Which of 9 crystals that contain sodium reaches a shear modulus of 18.1 GPa, within 0.4 GPa? Candidates are calculated one after another with PET-OMat-S in UPET.

For each candidate, the volume per atom is available from earlier calculations. The values are as follows.

| candidate | structure | volume per atom (Å³) |
|---|---|---|
| KNaTe | P4/nmm | 35.9 |
| KNaCr2F8 | Immm | 15.3 |
| NaZnAs | P4/nmm | 21.0 |
| Na4VO4 | I-4 | 18.0 |
| Na3AuCl4 | I4/mmm | 22.7 |
| Na3Ag3As2 | R-3m | 23.9 |
| NaAs | P2_12_12_1 | 24.9 |
| NaLi6Sc | R-3m | 22.1 |
| NaLi5S3 | Imm2 | 16.9 |

In earlier results for crystals that contain sodium, the volume per atom and the shear modulus mostly move in opposite directions. A candidate with a larger volume per atom is therefore expected to have a lower shear modulus.

The first candidate is Na3AuCl4, with a shear modulus of 10.0 GPa. The value is too low. KNaCr2F8, whose volume per atom is smaller at 15.3 Å³, gives 18.9 GPa. Linear estimate: volume per atom near 16.0 Å³. The nearest remaining candidate, NaLi5S3 at 16.9 Å³, gives 18.1 GPa. The result lies within the tolerance, so the search stops at this crystal.